At which pressure does the band gap of ZrSnSeS3 (P3m1) reach 1.75 eV, within 0.02 eV? Calculations with PBE0 in PySCF answer this question. With PBE+D3(BJ), the crystal structures had been relaxed prior to the calculations reported here. Runs are restricted to 0, 1.5, 3 and 4.5 GPa, and no intermediate settings can be computed.

At 0 GPa, the first run gives 1.78 eV. A value that is too high, from a first run at an extreme setting, leaves settings on one side only. Next in line was 3 GPa, which gave 1.63 eV. At 1.5 GPa, between 0 GPa and 3 GPa, where the target is bracketed, the value is 1.70 eV. Although 1.75 eV lies between the results for 0 GPa and 1.5 GPa, two neighbouring settings, neither is within the tolerance, and the search stops without a match. The nearer is 0 GPa, giving 1.78 eV. Linear interpolation between them reaches the target at about 0.6 GPa.